# Finding a crystal with a chosen Young's modulus among crystals that contain bismuth

One at a time, candidates from 11 crystals that contain bismuth are calculated with MACE-MPA-0 in MACE 0.3.16, until one shows a Young's modulus of 71.21 GPa within 3.00 GPa. The table below lists the volume per atom of every candidate, taken from earlier calculations.

```
candidate,volume per atom (Å³)
Na4Ta2NbBiO12 (I4/mmm),13.2
AgAuBi8 (C222),30.5
Sc2AlBiO6 (R32),12.7
Ge2BiSb3Te8 (Pm),30.9
Co3Bi2P2 (C2/m),16.9
Cd2BiAsTe6 (P31m),32.8
CsBiO2 (R-3m),20.6
RbBiSe2 (R-3m),33.1
Ba2Ca2BiSbS (I4mm),36.6
InNi3Bi (P-6m2),16.8
Ga2BiAs (P3m1),28.6
```

Earlier results for crystals that contain bismuth show that those with a larger volume per atom mostly have a lower Young's modulus. This guides the choice of the next candidate.

For the first candidate, Cd2BiAsTe6, the result is 17.59 GPa.

Since the value is too low, the search turns to a smaller volume per atom, choosing CsBiO2 (20.6 Å³). It gives 79.20 GPa.

That is too high, so a crystal with a larger volume per atom comes next: Ga2BiAs, whose volume per atom is 28.6 Å³. It gives 44.40 GPa.

The search ended without a match. Judging by the results so far and the rule that guided the search, the wanted crystal should have a volume per atom between 20.6 Å³ and 28.6 Å³, but none of the untried candidates falls in that range. The closest result was that of CsBiO2, at 79.20 GPa.